Finding the biaxial strain in the (001) plane that gives In2TeSe (Cm) its target band gap

The question for In2TeSe (Cm) is at which biaxial strain in the (001) plane its band gap reaches 0.814 eV, within 0.030 eV. We answer it with PBE+D3(BJ) calculations in VASP. For this study, runs are limited to -3.6, -2.4, -1.2 and 0 %, with nothing in between.

Our first run is at 0 %. It comes out at 0.209 eV. Too low at the very first setting, which was already at the edge of the range. So the search can only continue on one side, and -2.4 % is the next stop. It returns 0.616 eV. A straight line through the last two runs reaches the target at about -3.6 %. The nearest available setting is -3.6 %, which gives 0.823 eV. Close enough to the target of 0.814 eV, so we are done after three runs.